We looked for a crystal among 12 crystals that contain germanium whose band gap is 6.15 eV, with a tolerance of 0.20 eV. Each candidate was calculated in turn with GLLB-SC in GPAW. The structures we used were relaxed beforehand with a different method, PBE. Here is the mean atomic mass of each candidate, which is known before the search starts.

```
candidate   structure  mean atomic mass (u)
MgGeN2           P3m1                  31.2
MgCdSiGeO6         R3                  33.3
Zr2HfGeO8       P-4m2                  46.8
Si3Ge5          P-43m                  55.9
HfGeO4         I4_1/a                  52.5
GeO2         P4_12_12                  34.9
MgGeN2         Pna2_1                  31.2
Si5Ge           I-4m2                  35.5
Si3Ge13            Cm                  64.3
Ti2GeO6          C222                  29.4
Hg2GeSe4          I-4                 112.8
SiGe5N8         F-43m                  35.9
```

Among crystals that contain germanium, earlier results show that a smaller band gap is mostly found where the mean atomic mass is higher. This guided our choice. First we calculated Hg2GeSe4: 0.99 eV. The result is too low. Si3Ge13, with a mean atomic mass of 64.3 u, is a candidate with a lower mean atomic mass, and it gives 0.33 eV. For Si3Ge13, the result moved away from the target, against the rule of thumb, so the mean atomic mass is not all that counts. We carried on with the search. Since the value is too low, a lower mean atomic mass is looked for. Ti2GeO6 (29.4 u) is chosen and gives 6.15 eV. Since this is within the tolerance of the target, we can stop here.